Among 13 crystals that contain nickel, the aim is one with a density of states near the Fermi level of 1.064 states/eV per atom, within 0.050 states/eV per atom. Candidates are calculated one after another with PBEsol in VASP.

Previous calculations provide the volume per atom for all candidates, as follows:

```
candidate            volume per atom (Å³)
Fe2NiRu2 (I4mm)                      11.9
AlNiAg (R3m)                         13.9
HfAlNi2 (Heusler)                    13.6
Fe2Ni3Au3 (Pmmm)                     13.3
InNi3 (Cu3Au type)                   12.5
MnNi3 (I4/mmm)                       10.8
NiAsS (Immm)                         16.5
FeCoNi5Pd (P4/mmm)                   11.1
CoNi2Si3Ge3 (I-4m2)                  13.8
MnCo2Ni2Pt3 (P4mm)                   12.4
NiSi (Pmmn)                          11.3
Ni5Pd2Pt (Cmmm)                      12.2
AlGaNiRu (P4mm)                      12.6
```

Earlier results for crystals that contain nickel show that those with a larger volume per atom mostly have a lower density of states near the Fermi level. I used this to choose the candidates.

1. For Ni5Pd2Pt, the first candidate, the result is 1.589 states/eV per atom.
2. Too high. I moved to a larger volume per atom with CoNi2Si3Ge3 (13.8 Å³), which gives 0.236 states/eV per atom.
3. The linear estimate from the last two results is a volume per atom of about 12.8 Å³. The closest remaining candidate is AlGaNiRu, at 12.6 Å³, giving 0.348 states/eV per atom.
4. The value is too low, so a smaller volume per atom is needed. MnCo2Ni2Pt3, at 12.4 Å³, gives 1.423 states/eV per atom.
5. Since the value is too high, the next choice is InNi3, whose volume per atom is larger at 12.5 Å³. The result is 1.062 states/eV per atom.

So this crystal is the one that was wanted, and no further candidates need to be checked.